The goal is to find which of 9 crystals that contain indium has a density of states near the Fermi level of 0.063 states/eV per atom, within 0.008 states/eV per atom. The density of states near the Fermi level is calculated with PBE+D3 in Quantum ESPRESSO, one candidate at a time. The atomic positions and cells were relaxed with PBEsol beforehand. For all candidates, the mean atomic mass is already available. The following table lists it.

```
candidate     structure  mean atomic mass (u)
In2Au3Sn           C2/m                   157
AgInTe2            R-3m                   119
BaAl2In2           Imm2                    84
InH2F            P4/mmm                    34
Ga3InAsN3          P3m1                    55
GaInAsN             R3m                    68
KInSeO             Pmm2                    62
InBSbN              R3m                    65
ZnInAs     half-Heusler                    85
```

Among crystals that contain indium, a higher mean atomic mass mostly goes with a higher density of states near the Fermi level. This is known from earlier results. It helps us choose the next candidate.

I started with Ga3InAsN3. The calculation gives 0.118 states/eV per atom. Since the value is too high, the search moves to a lower mean atomic mass. The next candidate is InH2F, with 34 u. It gives 0.067 states/eV per atom. The target of 0.063 states/eV per atom is met within the tolerance. The search over crystals took two runs.